Aim: the biaxial strain in the (001) plane that brings the volume per atom of Y2Re4SiGeC2 (Amm2) to 15.57 Å³, within 0.03 Å³. Method: PBEsol in VASP. My calculations are restricted to the settings -1.6, -0.8, 0, +0.8 and +1.6 %, so I cannot evaluate any value in between.

At +1.6 %, the first calculation yields 15.87 Å³.

The result so far is too high. Since stretching a crystal usually gives it more volume, I move to 0 %, which gives 15.59 Å³. This is within the tolerance, so I stop here.